Among 11 films with (0001) faces, which one reaches an ionisation energy of 9.139 eV within 0.200 eV? The ionisation energy is calculated for a single candidate at a time, using PBE in Quantum ESPRESSO 7.5. We took the crystal structures as relaxed beforehand with PBEsol. Earlier calculations provide the band gap of every candidate. We collect them in the following table.

```
candidate	crystal structure	film	band gap (eV)
CO2(0001)	P3_221	6.1 Å	5.1
Te(0001)	P3_221	11.9 Å	0.2
Y2Al8O15(0001)	–	11 Å, Y at the surface	0.5
La2O3(0001)	P-3m1	18.1 Å	4.0
Si3N4(0001)	P6_3/m	5.8 Å	2.3
Ge(0001)	P6_3/mmc	13.1 Å, H-capped	0.2
Y2O3(0001)	R-3c	14.9 Å	2.2
SiO2(0001)	–	7 Å, O at the surface	3.7
YGa3O6(0001)	–	9 Å, Y at the surface	1.3
ScGa3O6(0001)	–	9 Å, Sc at the surface	2.5
SnO2(0001)	P3_121	8.3 Å	1.9
```

To choose the next candidate, we rely on a trend seen in earlier results for films with (0001) faces: a larger band gap mostly comes with a higher ionisation energy.

For the first candidate, ScGa3O6(0001), the calculation gives 3.839 eV. The result is below the target, so we pick a crystal with a larger band gap. CO2(0001), at 5.1 eV, gives 9.191 eV. The value agrees with the target within the tolerance, and the search is complete after two runs.